At which biaxial strain in the (11-20) plane does the mean nearest-neighbour distance of NbSiC2 (P3m1) come to 1.9608 Å, within 0.0020 Å? Calculations with PBE in the unnamed plane-wave code answer this. Runs are available only at the following settings: -1.2, 0, +1.2 and +2.4 %.

The search starts at 0 %, which gives 1.9748 Å.

So far the result is too high. It is known that stretching a crystal usually moves its atoms apart, which points the search toward −1.2 %. That run gives 1.9602 Å.

The result lies within the tolerance, and the search is finished.